Question: which of these 8 crystals that contain lead reaches a formation energy of -2.46 eV/atom, within 0.10 eV/atom? We answer it with PBEsol in VASP, one candidate per run.

We already know the mean nearest-neighbour distance of every candidate from earlier calculations:

| candidate | structure | mean nearest-neighbour distance (Å) |
|---|---|---|
| BePbS2 | P3m1 | 2.290 |
| Si5Ge6Pb | Pmm2 | 2.418 |
| Ba2TaPbO6 | P4/mmm | 2.231 |
| Zn5PbTe3Se3 | P3m1 | 2.554 |
| ZnPb2Te2S | P-3m1 | 2.906 |
| Ta3Nb3Pb2 | Pmm2 | 2.703 |
| Pb4SeS3 | Pmmm | 2.957 |
| PbF2 | rutile | 2.431 |

We use a trend from earlier results. In crystals that contain lead, a larger mean nearest-neighbour distance usually comes with a higher formation energy.

First we calculate Zn5PbTe3Se3. Its formation energy is -0.43 eV/atom. The value is above the target. So the next crystal should have a smaller mean nearest-neighbour distance. Ba2TaPbO6 has 2.231 Å, and it gives -2.47 eV/atom. This is the crystal we were looking for.